We search 12 crystals of space group R3m that contain carbon for an elastic constant C11 of 112 GPa, within 10 GPa. Each candidate is calculated in turn with SevenNet-l3i5 in SevenNet 0.13.0. For each candidate, the formation energy from earlier calculations is shown in the table.

```
candidate,formation energy (eV/atom)
Al2CO,-1.15
Cd2Sn2C3,0.99
Hf4TiCN4,-1.64
Ga2CO,-0.50
Zr5AlSiC3,-0.78
TiVSiC,-0.73
ZrVWC2,-0.40
Ti4VCN4,-1.44
Zr2Hf3C4N,-1.14
In2CO,-0.18
Ti2Ta5SiC6,-0.70
TiMoC,-0.48
```

For crystals of space group R3m that contain carbon, a higher formation energy mostly goes with a lower elastic constant C11. The choice of candidate follows this.

Hf4TiCN4 is calculated first. The elastic constant C11 is 414 GPa. The value is above the target, so we pick a higher formation energy. Cd2Sn2C3 has 0.99 eV/atom and gives 116 GPa. This crystal is the one that was looked for.